The aim was to find which of 14 crystals that contain bismuth has a formation energy of −2.028 eV/atom to within 0.090 eV/atom. Candidates were calculated one after another with VASP at the r2SCAN level. The following table gives the known mean atomic mass for each candidate.

```
candidate     structure  mean atomic mass (u)
Y2Cu3BiO6          C2/m                 56.12
V4Fe4Bi3Sb        P-43m                 97.99
SrLaBi             Imm2                145.17
Rb3Ag3Bi2         P-6m2                124.75
NiCu4AgBi2           Pm                104.84
Mg2BiSb3O12        Cmm2                 45.27
Al3BiAs2           Imm2                 73.30
YSc8Ga2BiN12       C2/m                 40.21
SrBi2O6           P-31m                 66.84
Zn3Bi2            Pn-3m                122.82
Sn2BiSb3Te8          Pm                130.89
La2AlBiO6         P-6m2                 60.98
InBBiAs             R3m                102.38
Bi2O3            P2_1/c                 93.19
```

Candidates were selected with the help of earlier results for crystals that contain bismuth, which show that a higher mean atomic mass mostly coincides with a higher formation energy.

1. For Bi2O3, the first candidate, the formation energy was calculated as −1.317 eV/atom.
2. As the value was too high, SrBi2O6 was taken next because of its lower mean atomic mass of 66.84 u. A value of −1.522 eV/atom was obtained.
3. The result lay above the target. Accordingly, a candidate with a lower mean atomic mass was selected, namely Y2Cu3BiO6 (56.12 u), which gave −2.073 eV/atom.

With this value, the crystal sought was found, and no further candidates were examined.